# Searching crystals of space group P4/mmm for a target volume per atom

This protocol describes a search through 12 crystals of space group P4/mmm for a volume per atom of 24.731 Å³, within 0.600 Å³. The candidates are calculated one by one with VASP at the r2SCAN level.

For every candidate, the mean atomic mass is known beforehand. It is given in the following table.

| candidate | mean atomic mass (u) |
|---|---|
| NaLaPb2O6 | 67.23 |
| Cs2ZnPbBr6 | 101.78 |
| K2TaBiO6 | 56.41 |
| TiAlN2 | 25.72 |
| Hg2TeSe | 151.94 |
| TaRu | 141.01 |
| SrPbO2 | 81.70 |
| Li2GaPTe | 48.44 |
| TaPd | 143.69 |
| PtPbTeSe | 152.21 |
| Sr2TaBiO6 | 66.12 |
| HfGeN2 | 69.78 |

Among crystals of space group P4/mmm, a higher mean atomic mass mostly goes with a larger volume per atom, as earlier results show. We use this to choose which candidate to calculate.

The first candidate is NaLaPb2O6. Its volume per atom comes out as 14.985 Å³.

We are below the target and go to a higher mean atomic mass: the calculation for TaRu, with a mean atomic mass of 141.01 u, yields 15.786 Å³.

The value falls short of the target. A candidate with a higher mean atomic mass is PtPbTeSe (152.21 u), and its result is 24.773 Å³.

This crystal is therefore the one we were looking for, and the search ends after three runs.